The goal is to find which of 13 crystals of space group C2 has a formation energy of −1.0606 eV/atom, within 0.0800 eV/atom. The formation energy is calculated with r2SCAN in VASP 6.6.1, one candidate at a time. For each candidate, the mean nearest-neighbour distance is already known from earlier work. The table shows these values.

| candidate | mean nearest-neighbour distance (Å) |
|---|---|
| Zn2Sn2As3P | 2.450 |
| Li7Mn4RhO12 | 1.962 |
| ZnCu2SnSeS3 | 2.333 |
| Zn4SiPb3As8 | 2.460 |
| ZrTi2NbSi6Ge2 | 2.577 |
| AlGaCu2Se2O2 | 2.068 |
| MgCdSi4Sn2O12 | 1.740 |
| LaTa2AlSe8 | 2.514 |
| AgAu2Pt3 | 2.794 |
| Cu2Ag4AsPSe8 | 2.403 |
| Ti4AlSi4Ge3 | 2.575 |
| TaNbAg2O6 | 1.990 |
| ZnCu2GeSe2S2 | 2.309 |

Earlier results for crystals of space group C2 show a trend. Those with a larger mean nearest-neighbour distance mostly have a higher formation energy. We use this to guide the choice. First, TaNbAg2O6 is calculated. The result is −2.1407 eV/atom. Since the value is too low, the search moves to a larger mean nearest-neighbour distance. The next candidate is Cu2Ag4AsPSe8, with 2.403 Å. It gives −0.1534 eV/atom. A linear estimate from the last two results gives a mean nearest-neighbour distance of about 2.214 Å. The closest remaining candidate is ZnCu2GeSe2S2, at 2.309 Å. Its result is −0.5004 eV/atom. Following a linear estimate, the target should lie at a mean nearest-neighbour distance of about 2.157 Å. No remaining crystal is closer to this than AlGaCu2Se2O2, at 2.068 Å. Its result is −1.0945 eV/atom. The target of −1.0606 eV/atom is met within the tolerance. The search over crystals took four runs.